Using UPET with PET-OMat-S, I determine at which shear strain between [100] and [010] the mean nearest-neighbour distance of WMo5N6 (C2/m) is 2.146 Å, to within 0.002 Å. I can run the calculations only at the following settings: 0, +1.5, +3 and +4.5 %.

The first run, at 0 %, gives 2.175 Å. I began at the extreme setting of the range. That result was above the target, which leaves only the settings on one side. With +3 % I get 2.153 Å.

From a straight line through the last two results, I expect the target near +4.0 %. At +4.5 %, the nearest setting I can use, the result is 2.141 Å. Between +3 % and +4.5 % there is no further setting to try, and the target of 2.146 Å falls between their results. Neither is within the tolerance. Closest: +4.5 %, giving 2.141 Å. Linear estimate for the target: about +3.9 %.